Here we look for a share of Pd replaced by Sn that brings the mean nearest-neighbour distance of Li2CdPd (Heusler) to 2.7881 Å. The tolerance is 0.0050 Å. The runs use MACE-MPA-0 in MACE 0.3.16. Pick from 0, 25, 50, 75 and 100 %. Those are the only settings we can run.

The first try is at 100 %, and it gives 2.9066 Å. Since the first setting was at the end of the list and gave a value that is too high, the remaining settings all lie on one side. We take 50 %. The result is 2.7899 Å. That falls within the tolerance. We are done after two runs.